Screening films that contain chlorine for a target electron affinity

The question is which of 12 films that contain chlorine reaches an electron affinity of 1.35 eV, within 0.10 eV. Each candidate is calculated in turn, with PBE+D3 in GPAW 26.7.0. The crystal structures were relaxed beforehand with PBEsol, a different method. The candidates and their band gap, as known from earlier calculations, are as follows.

\begin{tabular}{lrrr}
\hline
candidate & crystal structure & film & band gap (eV) \\
\hline
Ca2SbCl(11-20) & P3m1 & 9.2 Å & 1.3 \\
Na5Br2Cl3(100) & C2/m & 9.1 Å & 4.4 \\
BaCaH2Cl2(100) & – & 9 Å, Ca at the surface & 3.9 \\
ZnCl2(110) & I-42d & 7.8 Å & 3.9 \\
LiCl(110) & rock salt & 5.4 Å & 4.6 \\
Mg3H2Cl4(100) & I4/mmm & 3.6 Å & 4.1 \\
Mg2AsCl(11-20) & R3m & 10.9 Å & 0.7 \\
BaHCl(100) & – & 9 Å, Ba at the surface & 3.6 \\
BaPbH2Cl2(100) & – & 9 Å, Pb at the surface & 2.2 \\
BaSrH2Cl2(100) & – & 9 Å, Sr at the surface & 4.0 \\
Cd2H2BrClO2(11-20) & P3m1 & 9.2 Å & 2.7 \\
Cd2AsCl(11-20) & P3m1 & 8.8 Å & 0.7 \\
\hline
\end{tabular}

Earlier data on films that contain chlorine: band gap and electron affinity mostly move in opposite directions. So a larger band gap points to a smaller electron affinity. This guides the selection.

ZnCl2(110) is calculated first. The electron affinity is 3.78 eV. This is too high. The next choice is LiCl(110), whose band gap is larger, at 4.6 eV. It gives 1.38 eV. This is the crystal we were looking for. No further candidate is needed.